Task: find which of 12 crystals that contain scandium has a formation energy of -1.3887 eV/atom, within 0.1000 eV/atom. Formation energy is calculated one candidate at a time with PBE in GPAW 26.7.0.

For each candidate, the mean nearest-neighbour distance is available from earlier calculations. The values are as follows.

```
candidate      structure  mean nearest-neighbour distance (Å)
ScAlN2            P4/mmm                               2.1631
YScAlInO6             R3                               2.0263
Sc2PI3            P4/mmm                               2.8326
CsRbScInF6         F-43m                               2.3586
ScZn2CuS4          I-42m                               2.3606
LiMg2Sc3In2        P-4m2                               3.0250
ScNi2        cubic Laves                               2.5840
Sc3ZrGaIn           P3m1                               2.9026
RbScFeN2           P-4m2                               2.2879
ScGaCu2O4          P-3m1                               1.9184
ScPb2BiO6           Amm2                               2.1426
LaY2ScO6            P3m1                               2.2481
```

Earlier results for crystals that contain scandium mostly pair a larger mean nearest-neighbour distance with a higher formation energy. The next candidate is chosen on that basis.

Sc2PI3 is calculated first and gives -0.9415 eV/atom.

ScNi2 follows, chosen for its smaller mean nearest-neighbour distance of 2.5840 Å. Result: -0.5304 eV/atom.

ScNi2 does not follow the rule of thumb. Its result moved away from the target, so mean nearest-neighbour distance alone does not decide. To bring the value down, RbScFeN2 (mean nearest-neighbour distance 2.2879 Å, so smaller) is tried: -0.4586 eV/atom.

The rule of thumb fails for RbScFeN2: its result is further from the target. Factors besides mean nearest-neighbour distance play a part. To bring the value down, YScAlInO6 (mean nearest-neighbour distance 2.0263 Å, so smaller) is tried: -2.8158 eV/atom.

Linear estimate: mean nearest-neighbour distance near 2.1847 Å. The nearest remaining candidate, ScAlN2 at 2.1631 Å, gives -1.3709 eV/atom.

With this result inside the tolerance, this crystal is the answer. The search ends.